## Finding a crystal with a wanted electron mean free path at 300 K among crystals that contain aluminium

Among 13 crystals that contain aluminium, one with an electron mean free path at 300 K of 8.12 nm, within 0.30 nm, is sought. Candidates are calculated one at a time with PBEsol in the unnamed plane-wave code. From earlier calculations, the Fermi velocity of every candidate is already known.

```
candidate	structure	mean Fermi velocity (×10⁵ m/s)
TaAlCoPt	P4mm	3.53
AlWC2	P-6m2	7.94
Hf2AlC	R-3m	5.46
Ti2AlN	R-3m	3.28
TaAlCoCu	P4mm	3.65
TaAl2Rh	P4/mmm	4.97
TiTaAlRh	P4mm	2.98
AlRu	NiAs type	5.75
NbAlC2	R-3m	6.79
HfAl3	Cu3Au type	8.19
AlNiAg	I4mm	7.28
HfAl2	I4/mmm	5.70
AlGaNi2	P4/mmm	6.93
```

For crystals that contain aluminium, earlier results show that the electron mean free path at 300 K is mostly longer when the Fermi velocity is higher, so the next candidate is chosen with that in mind.

The search starts with TaAl2Rh, which gives 6.82 nm. The result is too low. Next is HfAl2, whose Fermi velocity is higher at 5.70 ×10⁵ m/s, and it gives 7.95 nm. This crystal meets the target within the tolerance, which ends the search.